Screening of crystals of two elements for a chosen minimum direct gap

Which of 15 crystals of two elements comes to a minimum direct gap of 3.695 eV, within 0.100 eV? Calculations with HSE06 in VASP 6.6.1, made one candidate at a time, answer this. Before these calculations, I relaxed the crystal structures with r2SCAN.

The search draws on the known mean atomic mass of each candidate, given in this table.

```
candidate    structure  mean atomic mass (u)
HgTe            P3_221                164.09
LaN           wurtzite                 76.46
ScN        zinc blende                 29.48
Si9Ge              R3m                 32.54
Ga2S3             Imm2                 47.13
BAs               R-3m                 42.87
ZnO           P4_2/mnm                 40.69
PtP2              Pa-3                 85.68
NaI          rock salt                 74.95
TlS             I4/mcm                118.22
HfO2            Pca2_1                 70.16
ZnSe          wurtzite                 72.18
SiTe2            I-42d                 94.43
GeO2            P6_222                 34.88
TiO2            P2_1/c                 26.62
```

For crystals of two elements, earlier results indicate that the minimum direct gap is mostly smaller where the mean atomic mass is higher. I chose the candidates accordingly. I began with Si9Ge, which gave 2.136 eV. To bring the value up, I chose TiO2, whose mean atomic mass is lower at 26.62 u. Its result was 3.781 eV. Its value matches the target of 3.695 eV within the tolerance, so this is the crystal I was looking for.